The question here is the pressure at which the density of TaC (rock salt) comes to 14.80 g/cm³, within 0.03 g/cm³. It is answered by calculations with PBEsol in the unnamed plane-wave code. Calculations can be done at 0, 4, 8, 12 and 16 GPa and at no other setting.

A first calculation at 12 GPa yields 15.13 g/cm³. It is known that pressure raises the density. With the current value too high, the search continues at 4 GPa, which yields 14.81 g/cm³. This is within the tolerance, and the search ends.